For Li5BrCl4 (Immm), runs with PBEsol in VASP search for the pressure that brings the lattice parameter a to 3.49 Å, within 0.01 Å. At settings other than 0, 2.5, 5, 7.5 and 10 GPa, no runs can be done.

At 0 GPa, the first run gives 3.63 Å. The value so far is too high. Since pressure usually shortens the lattice parameters, the next run moves to 5 GPa, which gives 3.49 Å. This falls within the tolerance, so the search for 3.49 Å ends with two runs.